### Searching among films that contain tin for a crystal with a chosen work function

Calculations at the PBE level in VASP are used here to find, one by one, which of 15 films that contain tin has a work function of 3.7 eV, within 0.1 eV. Earlier calculations already provide mean nearest-neighbour distance for all candidates, summarised in this table.

```
candidate            crystal structure                    film  mean nearest-neighbour distance (Å)
SnTeS(001)                       F-43m                  16.9 Å                                2.706
CuSn4(110)                        Ccce                   5.7 Å                                2.713
Ca2ZnSn(010)                      Amm2                   6.5 Å                                2.951
NiCu2Sn(001)                      Cmcm                   6.5 Å                                2.606
Ni3Cu2Sn2(001)                    C2/m                   4.8 Å                                2.424
CoSn2(101)                      I4/mcm                   8.3 Å                                2.616
Pd3SiSn2(100)                        –  9 Å, Si at the surface                                2.575
Li2ZnAu2Sn(10-10)                    –  8 Å, Zn at the surface                                2.760
GeSn(010)                            –  8 Å, Ge at the surface                                2.726
CuAuSn8(010)                      C222                  17.7 Å                                2.792
AuSn4(001)                        Ccce                  13.3 Å                                2.838
LaAu2Sn(110)                   Heusler                   7.7 Å                                3.086
NiPtSn2(010)                      Pnnm                  10.6 Å                                2.643
Sn4PbSe5(100)                   I4/mmm                   6.5 Å                                2.856
Cd3Sn3Sb4As2(11-20)                  –  7 Å, As at the surface                                2.733
```

Guiding the choice is a rule from earlier results for films that contain tin: as mean nearest-neighbour distance rises, work function mostly falls.

The first candidate is CuAuSn8(010), with a work function of 4.0 eV. Since the result is too high, Sn4PbSe5(100) is chosen next for its larger mean nearest-neighbour distance of 2.856 Å, and it gives 4.3 eV. Against the rule of thumb, Sn4PbSe5(100) lands further from the target, which shows that mean nearest-neighbour distance alone does not decide. The search continues. Since the result is above the target, LaAu2Sn(110) is chosen next for its larger mean nearest-neighbour distance of 3.086 Å. Its result is 3.8 eV. Here the result is within the tolerance around the target 3.7 eV, so this is the crystal sought.